**Search for a target density of states near the Fermi level among films that contain nickel**

Calculations with r2SCAN in the unnamed code determine the density of states near the Fermi level of 10 films that contain nickel, one at a time, until one comes to 0.83 states/eV per atom, within 0.02 states/eV per atom. Below is the mean nearest-neighbour distance of each candidate, taken from earlier calculations.

| candidate | crystal structure | film | mean nearest-neighbour distance (Å) |
|---|---|---|---|
| CoNiSi2(001) | P2_1 | 4.5 Å | 2.2638 |
| NiPdGe2(010) | Pmn2_1 | 11.2 Å | 2.4132 |
| FeNi(001) | Pmma | 8.6 Å | 2.4313 |
| CoNiGe2(010) | Pmn2_1 | 10.7 Å | 2.3309 |
| CaNiGe(100) | P4/nmm | 8.3 Å | 2.4981 |
| Al2Ni3Pt(110) | – | 12 Å, Pt at the surface | 2.4297 |
| AlNiCu2(110) | F-43m | 6.0 Å | 2.4350 |
| NiPtSiGe(001) | P2_1 | 14.1 Å | 2.3396 |
| NiRu4(10-10) | – | 12 Å, Ni at the surface | 2.5654 |
| NiCu2(010) | Immm | 7.0 Å | 2.4498 |

For films that contain nickel, earlier results link the mean nearest-neighbour distance to the density of states near the Fermi level: where the mean nearest-neighbour distance is larger, the density of states near the Fermi level is mostly higher. The choice of candidates follows this.

1. FeNi(001) comes first and gives a density of states near the Fermi level of 0.59 states/eV per atom.
2. Since the value is below the target, NiRu4(10-10) is chosen for its larger mean nearest-neighbour distance of 2.5654 Å. Its result is 1.10 states/eV per atom.
3. The last two results, joined by a straight line, point to a mean nearest-neighbour distance of about 2.4944 Å. CaNiGe(100), at 2.4981 Å, is the closest left and gives 0.67 states/eV per atom.

The results so far and the rule guiding the search place the wanted crystal at a mean nearest-neighbour distance between 2.4981 Å and 2.5654 Å. No untried candidate falls in this range. The closest result was that of CaNiGe(100), at 0.67 states/eV per atom.